# Finding the right pressure for a chosen minimum direct gap in Li4BrCl3 (R-3m)

At which pressure does the minimum direct gap of Li4BrCl3 (R-3m) reach 5.54 eV, give or take 0.02 eV? Calculations with PBE in VASP can answer that. Runs are possible at 0, 2, 4 and 8 GPa, and at no other settings.

The first run, at 0 GPa, gives 5.07 eV. The opening run sat at one end of the range of settings, and its value was too low. With only one direction left to explore, we move to 2 GPa, which produces 5.31 eV. Drawing a straight line through the last two results puts the target near 3.9 GPa. We take 4 GPa, the closest setting on offer, and get 5.48 eV. That step went the right way but not far enough, so the next run is at 8 GPa, further on. It gives 5.54 eV. This meets the target of 5.54 eV within the tolerance, so no further runs are needed. In all, the search took four runs.